At which biaxial strain in the (110) plane does the maximum zone-centre phonon frequency without LO shift of TiN (rock salt) reach 527.6 cm⁻¹, within 0.9 cm⁻¹? This is answered by calculations with PBEsol in VASP. Calculations are available only at the following settings: 0, +1, +2 and +3 %.

Run 1 is made at 0 %. It gives 534.3 cm⁻¹.
The value obtained at the extreme setting used first is too high. This leaves only the settings on one side to be examined, beginning with +2 %, for which the calculation gives 522.4 cm⁻¹.
A straight line through the last two runs reaches the target at about +1.1 %. The nearest available setting is +1 %, which gives 528.2 cm⁻¹.
The result lies close enough to the target of 527.6 cm⁻¹, and the search stops after three runs.

To close the protocol, the runs are listed below in the same order in which they were made.

| strain (%) | max. phonon at Γ, no LO shift (cm⁻¹) |
|---|---|
| 0 | 534.3 |
| 2 | 522.4 |
| 1 | 528.2 |